We screen 11 crystals that contain lithium for a formation energy of -0.5498 eV/atom, allowing 0.1000 eV/atom, with sequential MACE-MPA-0 calculations in MACE 0.3.16.

For each candidate, the mean nearest-neighbour distance is known from earlier calculations, as the following table shows.

| candidate | mean nearest-neighbour distance (Å) |
|---|---|
| LiO (P6_3/mmc) | 1.826 |
| LiGaS2 (P3m1) | 2.272 |
| LiHgSn (P6_3/mmc) | 2.978 |
| Li2GaRh (F-43m) | 2.601 |
| NaLiNb2O6 (Cmmm) | 2.099 |
| Li2TaNbO6 (P4/mmm) | 2.115 |
| NaLi3Nb4N8 (R-3m) | 2.179 |
| CaLi2Ta2O7 (I4/mmm) | 2.047 |
| LiGaInCuO4 (P3m1) | 1.900 |
| LiYTeO (P3m1) | 2.192 |
| LiAl (Fd-3m) | 2.746 |

In earlier results for crystals that contain lithium, crystals with a larger mean nearest-neighbour distance mostly show a higher formation energy. The search relies on this trend. For Li2TaNbO6, the first candidate, the calculation gives -2.5990 eV/atom. Since the result is too low, the next candidate has a larger mean nearest-neighbour distance. LiAl (2.746 Å) gives -0.1775 eV/atom. A straight line through the last two results puts the target at a mean nearest-neighbour distance of about 2.649 Å. Of the remaining candidates, Li2GaRh comes closest (2.601 Å) and gives -0.4909 eV/atom. The crystal thus meets the target of -0.5498 eV/atom, and no further candidate is needed.